### Finding the biaxial strain in the (001) plane that gives Y6ScGaN8 (P2/m) a set density

The density of Y6ScGaN8 (P2/m) depends on the biaxial strain in the (001) plane. We look for the setting that gives 6.033 g/cm³, within 0.020 g/cm³. Each run uses PBEsol in Quantum ESPRESSO. We can run the calculation only at -2.4, -1.2, 0, +1.2 and +2.4 %.

We start at 0 %. The result is 5.913 g/cm³. Our current result is too low. Because stretching a crystal usually lowers its density, we choose -2.4 % next. That run gives 6.129 g/cm³. Fit a straight line to the last two points. It predicts the target at about -1.3 %. At -1.2 %, the nearest setting, we obtain 6.019 g/cm³. This is close enough. We end the search here.